Finding the biaxial strain in the (001) plane that gives Fe2CoNi (P4/mmm) a set density

Search over biaxial strain in the (001) plane for Fe2CoNi (P4/mmm): the density should come to 8.148 g/cm³ within 0.010 g/cm³. Calculations: PET-OMat-S, UPET. Calculations can be done at -2, -1, 0, +1 and +2 % only.

Initial setting 0 % gives 8.316 g/cm³. So far the result is too high. Because stretching a crystal usually lowers its density, the search moves to +1 %. The result there is 8.241 g/cm³. Drawing a straight line through the last two results gives about +2.2 %. +2 % is the nearest setting and yields 8.154 g/cm³. Within tolerance at +2 % (8.154 g/cm³). Total: three runs.